Screening crystals with the wurtzite structure for a target effective electron mass

The task is to pick out, among 14 crystals with the wurtzite structure, one with an effective electron mass of 0.06 mₑ, within 0.01 mₑ. Each candidate is calculated in turn with PBEsol in VASP 6.6.1.

Earlier calculations already provide the band gap of each candidate, listed in the table below.

<table>
<tr><th>candidate</th><th>band gap (eV)</th></tr>
<tr><td>AlN</td><td>4.11</td></tr>
<tr><td>CuI</td><td>1.24</td></tr>
<tr><td>CdS</td><td>1.09</td></tr>
<tr><td>BP</td><td>0.82</td></tr>
<tr><td>LiCl</td><td>5.85</td></tr>
<tr><td>BN</td><td>4.95</td></tr>
<tr><td>BeSe</td><td>3.08</td></tr>
<tr><td>CdSe</td><td>0.53</td></tr>
<tr><td>MgTe</td><td>2.39</td></tr>
<tr><td>BAs</td><td>1.01</td></tr>
<tr><td>LiI</td><td>4.32</td></tr>
<tr><td>GaP</td><td>1.30</td></tr>
<tr><td>ZnSe</td><td>1.28</td></tr>
<tr><td>InP</td><td>0.64</td></tr>
</table>

For crystals with the wurtzite structure, previous calculations show that those with a larger band gap usually also have a larger effective electron mass, and the search makes use of this trend. For CuI, the first crystal tried, the result is 0.15 mₑ. Since the value is above the target, the search moves to a crystal with a smaller band gap, namely CdSe (0.53 eV), which gives 0.05 mₑ. That falls inside the tolerance, so this is the crystal the search set out to find.